We search 13 crystals of space group P-6m2 for an effective electron mass of 0.32 mₑ, allowing a tolerance of 0.03 mₑ. Each candidate is treated individually with VASP 6.6.1 at the LAK level.

Earlier calculations provide the band gap for every candidate, as summarised in the following table.

```
candidate  band gap (eV)
KBaGeO3F             3.1
KCdGeO3F             1.4
SrPt2PbO6            1.4
SiGeO4               4.7
CsZnP                1.1
CsZnAs               0.7
LuSc2AlO6            4.2
SrSn2PbO6            3.1
YAlN2                1.0
SrHf2PbO6            3.2
SrTi2PbO6            2.2
KSrGeO3F             3.0
CsZnSb               0.7
```

Within crystals of space group P-6m2, a larger band gap has mostly been found together with a larger effective electron mass in previous results, and this observation informs which candidate is examined next. The search starts with CsZnSb, which gives 0.07 mₑ. The result being too low, the search proceeds to SrTi2PbO6, whose band gap of 2.2 eV is larger. It returns 0.97 mₑ. The linear estimate based on the preceding two results gives a band gap of roughly 1.1 eV. We therefore calculate CsZnP (1.1 eV), the closest remaining candidate, and obtain 0.24 mₑ. With the result too low, KCdGeO3F is selected for its larger band gap (1.4 eV). Its calculated value is 0.33 mₑ. With this result, the desired crystal has been found after four runs in total.